Finding the strain along [110] under uniaxial stress that gives NbMo (CsCl type) the mean nearest-neighbour distance I want

The question is at which strain along [110] under uniaxial stress the mean nearest-neighbour distance of NbMo (CsCl type) reaches 2.75 Å, within 0.01 Å, and PBEsol calculations in VASP 6.6.1 are used to find it. Runs are only possible at -3, -2, -1 and 0 %, so the answer has to come from one of those settings.

At 0 %, the first result is 2.77 Å.

The value so far is too high, and since stretching a crystal usually moves its atoms apart, the next setting to try is −1 %, which gives 2.75 Å.

The result is within the tolerance, which ends the search after two runs.